## A maximum zone-centre phonon frequency without LO shift target and a screen of crystals that contain magnesium

Here the task is to pick, out of 13 crystals that contain magnesium, one whose maximum zone-centre phonon frequency without LO shift is 492.7 cm⁻¹, within 10.0 cm⁻¹. Each candidate is run separately with r2SCAN in VASP 6.6.1. Here is the mean nearest-neighbour distance for each candidate, taken from earlier calculations:

```
candidate,mean nearest-neighbour distance (Å)
Mg2VGaP4 (I-4),2.3470
MgPd3 (Cu3Au type),2.7808
Mg2SeS (I-42d),2.4832
MgPb2TeSe2 (P-3m1),2.9899
MgPb (Pmma),3.2148
MgHg2Te2Se (P3m1),2.7163
MgSiSb2 (P3m1),2.6141
MgPb2TeO6 (Fm-3m),2.1145
RbMg4As2P (P4/mmm),2.7636
MgAuSb (half-Heusler),2.8027
MgCd3Se2S2 (R3m),2.5629
MgAl2Se4 (I-42m),2.4313
Mg2NCl (R-3m),2.2917
```

The choice is guided by a trend seen in earlier results for crystals that contain magnesium: a larger mean nearest-neighbour distance mostly goes with a lower maximum zone-centre phonon frequency without LO shift.

Starting with MgSiSb2, the result is 360.7 cm⁻¹.

With the last result too low, Mg2VGaP4 follows (mean nearest-neighbour distance 2.3470 Å, which is smaller), and it gives 419.6 cm⁻¹.

Since the result is below the target, I picked Mg2NCl, with a smaller mean nearest-neighbour distance of 2.2917 Å, and got 488.0 cm⁻¹.

It falls within the tolerance, so the crystal has been found.